For GaInP2 (P3m1), the strain along [0001] under uniaxial stress is changed until the band gap comes to 0.579 eV, within 0.010 eV. Method: WC. Program: GPAW 26.7.0. The crystal structures come from an earlier relaxation with PBEsol. Runs are available only at 0, +1.2, +2.4 and +3.6 %.

Run 1 at 0 % gives 0.621 eV. The first run sat at an extreme setting and came out too high. That leaves settings on one side only. +2.4 % is next. It gives 0.499 eV. By a straight line through the last two results, the target lies near +0.8 %. So the next run is at +1.2 %. It gives 0.575 eV. That is close enough to 0.579 eV. Search done after three runs.

The table below gives every run described above, in order.

```
strain (%)  band gap (eV)
0                   0.621
2.4                 0.499
1.2                 0.575
```